Among 9 crystals that contain tantalum, one with a mean nearest-neighbour distance of 2.157 Å within 0.020 Å is sought. Candidates are calculated one after the other with r2SCAN using the unnamed plane-wave code. The mean atomic mass of each candidate is already known and is listed in the following table.

| candidate | structure | mean atomic mass (u) |
|---|---|---|
| Ta2NbN3 | P-62c | 82.80 |
| Ta2Nb2CN3 | P3m1 | 75.22 |
| TaVO5 | Pmn2_1 | 44.56 |
| Ba3Hf2TaO9 | P4/mmm | 72.93 |
| Ta2V3MoC6 | P3m1 | 56.90 |
| TaAu2 | I4/mmm | 191.63 |
| Ta5NbO15 | P1 | 58.94 |
| ZrTa2NbSi8 | Amm2 | 64.23 |
| TaSiC2 | P-4m2 | 58.26 |

The choice of candidates draws on earlier results for crystals that contain tantalum, which indicate that a higher mean atomic mass mostly goes together with a larger mean nearest-neighbour distance. The first candidate is Ta5NbO15, with a mean nearest-neighbour distance of 1.930 Å. Since the result falls short of the target, the next candidate is chosen with a higher mean atomic mass. This is Ta2NbN3, with a mean atomic mass of 82.80 u, and its calculation yields 2.079 Å. To raise the result, a candidate with a higher mean atomic mass is selected, namely TaAu2 (191.63 u). It yields 2.824 Å. None of the untried candidates has a mean atomic mass between 82.80 u and 191.63 u, which is the range that the results and the guiding rule indicate for the wanted crystal. The search is therefore closed without a result. The nearest value obtained was 2.079 Å, for Ta2NbN3.